Setting the minimum direct gap of Al3In5N8 (P3m1) through the biaxial strain in the (0001) plane

Which biaxial strain in the (0001) plane brings the minimum direct gap of Al3In5N8 (P3m1) to 0.27 eV? We accept anything within 0.01 eV. To find out, we run PBE in Quantum ESPRESSO. There are runs at -1.6, -0.8, 0, +0.8 and +1.6 %. Those are the only settings we can use.

The first run is at 0 %. It gives 0.34 eV. The result is too high. We need a second point to see the trend. At -0.8 % we get 0.31 eV.

Use the last two points for a linear estimate. That gives about -1.87 %. The available setting nearest to it is -1.6 %, with 0.26 eV. That result falls inside the tolerance. The search ends here, with three runs in total.